# Tuning Cd2SnO4 (Pbam) to a chosen in-plane stress by varying the biaxial strain in the (100) plane

For Cd2SnO4 (Pbam), we look for the biaxial strain in the (100) plane at which the in-plane stress comes to 2.5 GPa within 0.5 GPa. All runs use MACE-MPA-0 and are done in MACE 0.3.16. Runs can be done at -2.4, -1.2, +1.2 and +2.4 %, but not at any setting in between or beyond.

Our starting point is -1.2 %, which gives -2.7 GPa. Physics helps here: more stretching needs more tensile stress. As the current value is too low, we move to +2.4 %. The result is 4.7 GPa. A straight line through the last two runs reaches the target at about +1.3 %. The nearest available setting is +1.2 %, which gives 2.5 GPa. That falls close enough to 2.5 GPa, and the search is done.